**Locating a prescribed volume per atom within crystals that contain scandium**

Which of 15 crystals that contain scandium has a volume per atom of 14.20 Å³, within 0.40 Å³? The volume per atom is calculated with LAK in VASP, one candidate at a time.

For each candidate, the mean atomic mass is known in advance. The table lists it.

```
candidate   structure  mean atomic mass (u)
ScB12           Fm-3m                    13
ScB2           P6/mmm                    22
ScAlN2            R3m                    25
ScInO3            R3c                    42
YSc4N5           Immm                    34
KScTi2O6         Amm2                    28
GdScO3           P3m1                    50
Ba2ScTaO6       Fm-3m                    60
BaSrScSbO6         R3                    49
Sc3TlB          Pm-3m                    70
ScAs        rock salt                    60
YScGaN3          P3m1                    41
ScTlS2       P6_3/mmc                    78
ScN         NiAs type                    29
LaYSc2O6         P3m1                    41
```

The choice of the next candidate follows a trend from earlier results for crystals that contain scandium: where the mean atomic mass is higher, the volume per atom is mostly larger as well. The search starts with ScB12, which gives 7.85 Å³. Below target, so the next candidate is LaYSc2O6, with a higher mean atomic mass of 41 u. It gives 13.40 Å³. Fitting a straight line to the last two points places the target near a mean atomic mass of 45 u. ScInO3, with 42 u, is nearest among those left and yields 12.62 Å³. The result for ScInO3 runs against the expected trend. The mean atomic mass does not fully determine the outcome. Further candidates follow. Since the value is below the target, the search moves to a higher mean atomic mass. BaSrScSbO6, at 49 u, yields 13.80 Å³. With this result inside the tolerance, the crystal is identified and the search is complete after four runs.